Sought here is the number of layers at which PbO (P4/nmm) attains an ionisation energy of 4.547 eV, within 0.010 eV, as calculated with LDA in CP2K 2026.2. Geometries come from an earlier relaxation with rVV10. For this search, the permitted settings are 1, 2, 3 and 4 layers and no others.

Starting at 4 layers, the calculation yields 4.527 eV. Because the opening run already used the outermost setting and came out too low, the search could move in one direction only. The next run used 2 layers, with the result 4.625 eV. With the target bracketed by 2 layers and 4 layers, the run at 3 layers follows, giving 4.553 eV. That is close enough to 4.547 eV, so the search stops after three runs.